The task is set for Si3GeO8 (Immm). At which pressure does its maximum zone-centre phonon frequency without LO shift come to 905.5 cm⁻¹, within 2.0 cm⁻¹? Calculations with MACE-MPA-0 in MACE 0.3.16 are used to answer this. The runs are limited to 0, 2, 4, 6 and 8 GPa.

The search is started at 0 GPa. The result is 896.2 cm⁻¹. Too low a value was returned by the first run. That run had been made at an extreme setting. For this reason the remaining candidates all lie on one side, and 4 GPa is taken next. The result is 914.4 cm⁻¹. A straight line through the last two results points to about 2.0 GPa. The closest available setting, 2 GPa, gives 905.4 cm⁻¹. With this, the tolerance is met after three runs. No further runs are made.